**Candidates among crystals that contain arsenic with a prescribed minimum direct gap**

A crystal with a minimum direct gap of 2.0 eV, to within 0.1 eV, is to be found among 12 crystals that contain arsenic. Each candidate is calculated in turn with HSE03 in VASP. Relaxation of the crystal structures had been carried out with PBEsol in advance.

The mean atomic mass of each candidate is already known and is listed below.

\begin{tabular}{lrr}
\hline
candidate & structure & mean atomic mass (u) \\
\hline
GaAlAs2 & I-42d & 61.64 \\
Ga3As2P & Imm2 & 65.00 \\
GaAlAs2 & P-4m2 & 61.64 \\
AlGaAsP & Pmm2 & 50.65 \\
Ga2AsP & R3m & 61.34 \\
GaBAs2 & R3m & 57.59 \\
AlAs & wurtzite & 50.95 \\
Cd2AsI & R3m & 106.66 \\
Ga2BAs3 & P3m1 & 62.50 \\
RbMg4ScAs4 & P2/m & 52.73 \\
Al5As3P2 & Cm & 42.16 \\
InAs & zinc blende & 94.87 \\
\hline
\end{tabular}

In the earlier results for crystals that contain arsenic, the minimum direct gap was mostly smaller for crystals whose mean atomic mass is higher. This trend guided the order in which candidates were examined.

1. The calculation for the first candidate, GaAlAs2 (P-4m2), yields 1.8 eV.
2. With the result too low, GaBAs2 is taken next, as its mean atomic mass of 57.59 u is lower. It gives 0.8 eV.
3. Against expectation, GaBAs2 gives a value further from the target. The mean atomic mass thus does not account for everything, and further candidates are calculated. A crystal with a lower mean atomic mass is required, as the last value is too low. Al5As3P2, whose mean atomic mass is 42.16 u, yields 2.4 eV.
4. A straight line through the last two results puts the target at a mean atomic mass of about 46.02 u. Of the remaining candidates, AlGaAsP comes closest (50.65 u), and it gives 2.0 eV.

The target 2.0 eV is thereby met, so this crystal was taken as the one looked for.